We search 12 crystals that contain phosphorus for a density of 6.62 g/cm³, allowing 0.10 g/cm³. The density of each candidate is computed separately with vdW-DF-cx in SIESTA 5.4.2.

For every candidate, the mean atomic mass is known beforehand and given below.

```
candidate     structure  mean atomic mass (u)
Hg2PI               R3m                 139.8
CoAgP4           P2_1/c                  48.4
AlInPCl             R3m                  52.1
Rb2Hf2Au2PN3       Fmm2                  99.5
AlAsPN            P-6m2                  36.7
Ga3InSb3P            Pm                  90.0
Ga4Sb3P            Amm2                  84.4
In4AsP3            Amm2                  78.4
MoP2               Pa-3                  52.6
LiYAgP2            Pmmm                  53.1
Y2AsPSe8          I-4m2                  76.3
Ga2In2AsP3         Amm2                  67.1
```

Candidates are chosen using a trend seen in earlier results for crystals that contain phosphorus. Those with a higher mean atomic mass mostly show a higher density.

1. The calculation for In4AsP3, the first candidate, yields a density of 4.84 g/cm³.
2. Too low. The next choice is Hg2PI, whose mean atomic mass of 139.8 u is higher, and its result is 7.39 g/cm³.
3. To bring the value down, the next candidate has a lower mean atomic mass. This is Rb2Hf2Au2PN3 at 99.5 u, giving 6.67 g/cm³.

This crystal falls within the tolerance and is therefore the match. The search took three runs.